Finding a wanted minimum direct gap among crystals that contain cadmium

The task is to find, among 10 crystals that contain cadmium, a crystal with a minimum direct gap of 1.20 eV, within 0.04 eV. Each candidate is calculated in turn with r2SCAN in GPAW. All calculations start from structures relaxed earlier with PBEsol.

For every candidate, the mean atomic mass is already known and listed here.

| candidate | structure | mean atomic mass (u) |
|---|---|---|
| MgSc2In2CdO8 | Pm | 42 |
| Cd4HgSe5 | I-4 | 105 |
| HgCdSe2 | P3m1 | 118 |
| Cd2SeS | P3m1 | 84 |
| SrCd2As2 | P-3m1 | 92 |
| Mg2Zn3Cd3O8 | Pm | 44 |
| MgCd2SeS2 | P3m1 | 65 |
| Cd4Te2SeS | P3m1 | 102 |
| Cd4HgS5 | I-4 | 81 |
| Cd4HgTe5 | I-4 | 129 |

Earlier results for crystals that contain cadmium show that those with a higher mean atomic mass mostly have a smaller minimum direct gap. We use this to guide the choice.

For Cd4Te2SeS, the first candidate, we obtain 0.60 eV. That is too low, so the next candidate should have a lower mean atomic mass: MgCd2SeS2, with 65 u. It gives 1.62 eV. A straight line through the last two results puts the target at a mean atomic mass of about 80 u. Of the crystals left, Cd4HgS5 comes nearest, at 81 u, and gives 1.21 eV. That matches the target of 1.20 eV, so this is the crystal we were looking for, found after three runs.